### On the pressure required for a given lattice parameter c in Li2TaNbO6 (R-3)

At which pressure does the lattice parameter c of Li2TaNbO6 (R-3) reach 13.72 Å, within 0.01 Å? This was determined by PBE calculations in VASP. Calculations are available only at 0, 2.5, 5 and 7.5 GPa.

The first run, at 0 GPa, gives 13.85 Å. So far the value is too high. It is known that pressure usually shortens the lattice parameters. The search therefore continues with 5 GPa, and the result is 13.74 Å.

The last step went in the right direction but not far enough, so the next run is at 7.5 GPa, which gives 13.69 Å. The search ends without a setting that satisfies the tolerance. The target, 13.72 Å, falls between the results for the adjacent settings 5 GPa and 7.5 GPa. Of these, 5 GPa comes closest, giving 13.74 Å. Interpolating linearly, the target would be reached at approximately 6.0 GPa.